## Target formation energy among crystals of space group Cmmm

Using PBEsol in the unnamed code, we look through 13 crystals of space group Cmmm one by one for a formation energy of -0.5573 eV/atom, within 0.1000 eV/atom.

From previous calculations, the mean nearest-neighbour distance of each candidate is as follows.

\begin{tabular}{lr}
\hline
candidate & mean nearest-neighbour distance (Å) \\
\hline
Nb5B6 & 2.089 \\
Sc2InF9 & 2.015 \\
LiNb2O5 & 2.063 \\
MnCd2Re5Ge4 & 2.591 \\
Hf3MoN4 & 2.209 \\
NbAl6W & 2.687 \\
Mn3CoIr2Ge6 & 2.466 \\
Al3Pt5 & 2.599 \\
WMo2O9 & 1.896 \\
ZrHf2NbN4 & 2.238 \\
TiAl5Ru6 & 2.575 \\
GaIn3P4 & 2.644 \\
Mn3Co2NiPb6 & 2.677 \\
\hline
\end{tabular}

The choice is guided by earlier results for crystals of space group Cmmm, in which candidates with a larger mean nearest-neighbour distance mostly have a higher formation energy. A first calculation, for Mn3Co2NiPb6, yields a formation energy of 0.2834 eV/atom. Too high, then, so we look for a smaller mean nearest-neighbour distance and pick Mn3CoIr2Ge6 (2.466 Å). The result is -0.1450 eV/atom. From a straight line through the last two results, the mean nearest-neighbour distance we want is about 2.263 Å. The nearest remaining candidate is ZrHf2NbN4 (2.238 Å), giving -1.7210 eV/atom. The results gathered so far, together with the search rule, narrow the mean nearest-neighbour distance of the wanted crystal to between 2.238 Å and 2.466 Å. As there are no untried candidates in that range, the search ends here. The closest we got was Mn3CoIr2Ge6's value of -0.1450 eV/atom.